ZrS2 (CdI2 type): finding the right number of layers for a target ionisation energy

Here's the question. At what number of layers does the ionisation energy of ZrS2 (CdI2 type) reach 6.366 eV, within 0.003 eV? We answer it with PBE+D3(BJ) calculations in GPAW 26.7.0. The choices are 1, 2, 3 and 4 layers. Those are the only settings we can run.

Start with 4 layers. It comes out at 6.310 eV.

Too low at the extreme setting. So we can drop that end and look only the other way. 3 layers is next. The result is 6.367 eV.

Close enough to 6.366 eV. We can stop.